Which of 9 crystals that contain aluminium had an effective hole mass of 0.47 mₑ, within 0.04 mₑ? To find out, we calculated the effective hole mass of one candidate at a time, using SCAN in VASP. All structures had been relaxed with PBEsol before we ran the calculations described here. For each candidate, the minimum direct gap was available from earlier calculations, and we gathered these values into the table below.

```
candidate,minimum direct gap (eV)
Al2CS (P3m1),2.7
Al3As2P (Cmc2_1),2.4
AlInP2 (Pmn2_1),1.9
ScAlGa2N4 (P-42m),3.3
AlFe2BiO6 (R3),1.4
AlGa5N6 (P31m),2.6
Al2Ga5As6P (R3m),1.1
ScAlGaN3 (P3m1),2.5
Ba2TaAlO6 (Fm-3m),4.0
```

From earlier results we knew that, for crystals that contain aluminium, the effective hole mass mostly rose with the minimum direct gap. So when we needed a larger effective hole mass, we looked at candidates with a larger minimum direct gap.

Our first calculation was for AlInP2, which gave 0.34 mₑ. We were below the target. Following the rule of thumb, we tried Al3As2P, whose minimum direct gap of 2.4 eV is larger. The result was 0.37 mₑ. Since the value was too low, the next candidate needed a larger minimum direct gap. We took AlGa5N6 (2.6 eV), which gave 0.49 mₑ. The value lay within the tolerance, so this crystal was the one, and the search was complete after three runs.